# Adjusting the share of O replaced by S to bring Ag2O (Pn-3m) to a target mean nearest-neighbour distance

Search for the share of O replaced by S that brings the mean nearest-neighbour distance of Ag2O (Pn-3m) to 2.05 Å, within 0.01 Å, using r2SCAN+D3(BJ)-ATM calculations in the unnamed code. Calculations are limited to the settings 0, 25, 50, 75 and 100 %.

Run 1, at 50 %, gives 2.10 Å. The value is too high, but a single run gives no direction. Tried 100 % next and got 2.32 Å.

Reversed direction after a step the wrong way. The run at 0 % gives 2.05 Å. That meets the target of 2.05 Å within tolerance. No further runs needed.